### Which biaxial strain in the (001) plane gives Sc2AlIn3N6 (Cm) the wanted mean nearest-neighbour distance

For Sc2AlIn3N6 (Cm), the biaxial strain in the (001) plane is sought that brings the mean nearest-neighbour distance to 2.15 Å, within 0.01 Å, using PBE calculations in VASP. Calculations are available only at -3.6, -2.4, -1.2 and 0 %.

Run one, at 0 %: 2.22 Å. The value so far is too high. Since stretching a crystal usually moves its atoms apart, the next run uses -1.2 %, which gives 2.21 Å. That moved toward the target but fell short, so the search continues to -2.4 %, which gives 2.18 Å. By a linear estimate the target lies at about -3.6 %. The run at -3.6 %, the nearest setting, gives 2.15 Å. The value falls within the tolerance, and no further runs are needed.